Which of 10 crystals of three elements has a transverse speed of sound of 1.11 km/s, within 0.05 km/s? The transverse speed of sound is calculated for one candidate at a time with PET-OMAD-S in UPET.

Known volumes per atom from earlier calculations, one per candidate:

| candidate | volume per atom (Å³) |
|---|---|
| Al3BAs4 (R3m) | 20.60 |
| Ti5AlSb2 (I4/mcm) | 17.35 |
| MgNiAs (half-Heusler) | 15.66 |
| TiNbIr6 (P-6m2) | 14.35 |
| Pt8Si3Ge (P4/mmm) | 15.55 |
| Si4GeC3 (P-43m) | 12.65 |
| Sr2NCl (R-3m) | 22.34 |
| AlGaBi2 (P4/mmm) | 24.82 |
| GaSbP6 (R3m) | 18.84 |
| LaScP (I4/mmm) | 22.53 |

In earlier results on crystals of three elements, the transverse speed of sound was mostly lower for those with a larger volume per atom. This trend guides the choice. The search starts with Al3BAs4, which yields 3.20 km/s. The last result is above the target, so AlGaBi2 follows, whose volume per atom of 24.82 Å³ is larger. It yields 1.10 km/s. The search ends with AlGaBi2, which gives 1.10 km/s.